### Searching among crystals of four elements for a prescribed shear modulus

Which of 14 crystals of four elements has a shear modulus of 58.2 GPa, within 3.0 GPa? We calculate the shear modulus one candidate at a time with SevenNet-l3i5+D3(BJ) in SevenNet. For each candidate, the volume per atom is known from earlier calculations and is listed below.

<table>
<tr><th>candidate</th><th>structure</th><th>volume per atom (Å³)</th></tr>
<tr><td>Ca2TiMnO6</td><td>P4/mmm</td><td>11.11</td></tr>
<tr><td>HfTiZn2O6</td><td>R3</td><td>10.97</td></tr>
<tr><td>Al4Te2SeS</td><td>P3m1</td><td>27.76</td></tr>
<tr><td>MgCdSn2O6</td><td>R3</td><td>12.31</td></tr>
<tr><td>K4TaSbO6</td><td>P3</td><td>17.07</td></tr>
<tr><td>HfTiPb2O6</td><td>P4mm</td><td>13.53</td></tr>
<tr><td>AlGaCu2O4</td><td>P-3m1</td><td>10.50</td></tr>
<tr><td>RbHf2AlO6</td><td>P4/mmm</td><td>14.43</td></tr>
<tr><td>BaHgAsF</td><td>P4/nmm</td><td>22.98</td></tr>
<tr><td>GaCu2BSe4</td><td>I-4</td><td>19.08</td></tr>
<tr><td>Ga3In2As4N</td><td>R3m</td><td>22.47</td></tr>
<tr><td>TaNbP2O10</td><td>P4mm</td><td>12.21</td></tr>
<tr><td>LuAlGa2S6</td><td>R3</td><td>19.03</td></tr>
<tr><td>ZrHf2Si3O12</td><td>P1</td><td>16.65</td></tr>
</table>

For crystals of four elements, a lower shear modulus has mostly been found together with a larger volume per atom, and the selection relies on this. First, HfTiPb2O6 is calculated, yielding 53.2 GPa. The value is too low. Next comes MgCdSn2O6, with a smaller volume per atom of 12.31 Å³, giving 58.2 GPa. No further candidates need to be examined, since this crystal meets the tolerance.